This entry finds the strain along [100] under uniaxial stress at which the uniaxial stress of BaZr2PbO6 (P4/mmm) reaches 4.8 GPa, within 0.6 GPa. Calculations with r2SCAN in VASP supply each value. Only the settings -2, -1, +1 and +2 % are available for this search.

The initial setting is -1 %, and the result is -2.9 GPa.

So far the result is too low, and more stretching needs more tensile stress. The next run therefore uses +2 % and yields 5.0 GPa.

With this result inside the tolerance, the search concludes after two runs.